Finding a target Young's modulus among crystals of space group Cm

Here is how I searched the 12 crystals of space group Cm for one with a Young's modulus of 114 GPa, to within 8 GPa. Each Young's modulus was calculated separately with MACE-MPA-0 in MACE. For each candidate, the volume per atom is known from earlier calculations. Here they are:

```
candidate      volume per atom (Å³)
ZrSi4Ge2SnO16                   9.6
Al2SbP                         24.7
Sc4TiPN4                       12.3
GaB5P6                         12.8
ZrSiN2O                        14.8
ZnHg3Se4                       29.0
In3SbAs2                       31.8
Al2InSb2As                     29.3
Al2SiGeO7                      10.8
Al5NiCu2Ag2                    15.2
ScBP2                          15.7
AlGa4SbAs4                     24.7
```

For crystals of space group Cm, earlier results show the volume per atom and Young's modulus mostly move in opposite directions: where the volume per atom is larger, the Young's modulus is mostly lower. That guided the choice. The search began with ZnHg3Se4, at 37 GPa. This was too low, which called for a smaller volume per atom. I chose AlGa4SbAs4 at 24.7 Å³, and the result was 77 GPa. To bring the value up, the next candidate needed a smaller volume per atom, so I took ScBP2 (15.7 Å³), which gave 91 GPa. The value fell short, so I went on to GaB5P6, whose volume per atom of 12.8 Å³ is smaller. It came out at 186 GPa. To bring the value down, the next candidate needed a larger volume per atom, so I took Al5NiCu2Ag2 (15.2 Å³), which gave 118 GPa. That makes this crystal the one being looked for, and the search stops here.